# The biaxial strain in the (0001) plane needed for a chosen density in MgCdSeS (P3m1)

The question is at which biaxial strain in the (0001) plane the density of MgCdSeS (P3m1) reaches 3.860 g/cm³, within 0.005 g/cm³. We answer it with PBE calculations in VASP. Any run has to use one of -0.75, 0, +0.75 and +1.5 %. Settings in between are not available.

Starting from +1.5 %, we obtain 3.827 g/cm³. The value so far is too low. Since stretching a crystal usually lowers its density, the next setting to try is +0.75 %, and it gives 3.859 g/cm³. This is close enough to 3.860 g/cm³, within the tolerance. The search ends after two runs.